**Shear modulus screening across crystals of space group C2/m**

Target: shear modulus equal to 44.3 GPa within 6.0 GPa, among 12 crystals of space group C2/m. Method PET-OMAD-S, code UPET 0.3.1, one candidate per run.

Known volumes per atom from earlier calculations, per candidate:

| candidate | volume per atom (Å³) |
|---|---|
| Y2Al2SiGe | 19.46 |
| Li4Sc2TaNbS8 | 16.34 |
| TiMo3N4 | 9.71 |
| InPt4Sb | 19.10 |
| Ta10NbV | 17.32 |
| Y6ScGaN8 | 13.31 |
| Na2LiRh3O6 | 10.34 |
| Sn3Sb2Te6 | 31.61 |
| Ca6As2PI3 | 29.37 |
| Hf6C5 | 13.43 |
| Nb4C3N2 | 11.56 |
| Y2Sc4AlN7 | 11.72 |

Earlier results for crystals of space group C2/m show that those with a larger volume per atom mostly have a lower shear modulus. That guides the choice here.

Starting with Sn3Sb2Te6, the shear modulus comes out as 15.9 GPa. Too low, so next a crystal with a smaller volume per atom: Ca6As2PI3 (29.37 Å³), which gives 19.9 GPa. Fitting a line through the last two results gives a volume per atom of roughly 15.71 Å³. Of the remaining crystals, Li4Sc2TaNbS8 comes closest with 16.34 Å³, and gives 42.0 GPa. That is close enough to 44.3 GPa to be within the tolerance, so this crystal is the one sought.